Aim: find the pressure at which O (P4_2/mnm) has an onset of strong absorption of 6.64 eV, within 0.04 eV. Calculations with r2SCAN+D4 in VASP 6.6.1. The crystal structures were relaxed beforehand with HSE06+D3. Settings that can be run are limited to 0, 2, 4, 6 and 8 GPa.

Starting at 0 GPa, the result is 7.00 eV.

The starting setting was the end of the available range, and its value was too high. The search can move in one direction only. Next: 4 GPa, giving 6.46 eV.

A straight line through the last two runs reaches the target at about 2.7 GPa. Nearest available setting 2 GPa: 6.65 eV.

The target was 6.64 eV, and this result is within tolerance. Done.

The table gives every run in order of execution.

| pressure (GPa) | onset of absorption above 10 per μm (eV) |
|---|---|
| 0 | 7.00 |
| 4 | 6.46 |
| 2 | 6.65 |